### Adjusting the biaxial strain in the (001) plane until YAl4GaN6 (Cm) has the required band gap

I looked for the biaxial strain in the (001) plane at which the band gap of YAl4GaN6 (Cm) hits 2.77 eV (tolerance 0.01 eV), using PBE in VASP. Runs are only available at -0.5, 0, +0.5 and +1 %.

Starting at 0 %: 2.75 eV. Too low, but one run can't show which way to move. A second run at +0.5 %: 2.71 eV.

That made it worse, so the next run is at -0.5 % on the other side, giving 2.77 eV. Close enough to 2.77 eV, so that ends the search after three runs.